Among 11 crystals that contain silicon, which has a minimum direct gap of 6.08 eV, within 0.20 eV? We calculate the minimum direct gap for one candidate after another with PW91 in FLEUR. The geometries used here come from an earlier relaxation with PBEsol.

The mean atomic mass is already known for each candidate:

\begin{tabular}{lr}
\hline
candidate & mean atomic mass (u) \\
\hline
Si7Ge (P-4m2) & 34 \\
Si7Sn (P-4m2) & 39 \\
SiO2 (P3\_121) & 20 \\
Mg3ZnSi2O8 (R-3m) & 23 \\
MgSiO3 (Pnma) & 20 \\
SnSiO4 (P-4m2) & 35 \\
CrSi2 (P6\_422) & 36 \\
OsSi (P2\_13) & 109 \\
Si3Ge (R3m) & 39 \\
HfSiC2 (P6\_3mc) & 58 \\
SnSiO4 (Cmmm) & 35 \\
\hline
\end{tabular}

For crystals that contain silicon, earlier results indicate that the minimum direct gap is mostly smaller where the mean atomic mass is higher. The choice of candidates follows this trend.

Start with SnSiO4 (Cmmm). The result is 2.15 eV. The result falls short of the target. We therefore choose SiO2, whose mean atomic mass is lower (20 u), and obtain 6.13 eV. Since this agrees with the target 6.08 eV, the crystal sought has been found.